For ZrHfTi2O8 (C222) I look for the biaxial strain in the (100) plane that brings the strain normal to the plane to 1.196 % within 0.200 %. The runs are PBE calculations done in VASP. For this question I am restricted to runs at -2, -1, +1 and +2 %.

The run at +2 % comes first and gives −2.332 %. With the value too low at this point, I use the fact that a crystal that is stretched in a plane usually gets thinner across it. Accordingly I run −1 % next, which gives 1.170 %. This result lies close enough to 1.196 %, and the search ends after two runs.